Share of Sn replaced by Si as a handle on the density of YMn6Ge2Sn4 (P6/mmm)

We look for the share of Sn replaced by Si that gives YMn6Ge2Sn4 (P6/mmm) a density of 6.7 g/cm³, within 0.1 g/cm³, using MACE-MPA-0 calculations in MACE. You may choose from 0, 25, 50, 75 and 100 %, and no other settings are possible.

We start at 0 % and obtain 7.8 g/cm³. Since the starting setting was an extreme one and its result came out too high, the search can only move in one direction. Trying 25 % gives 7.5 g/cm³. The last two runs, joined by a straight line, point to about 92 %. At 100 %, the nearest setting available, the result is 6.3 g/cm³. Drawing a straight line through the last two results gives an estimate of about 75 %. We run at 75 %, the nearest available setting, and get 6.7 g/cm³. This result lies within the tolerance, and the search ends here.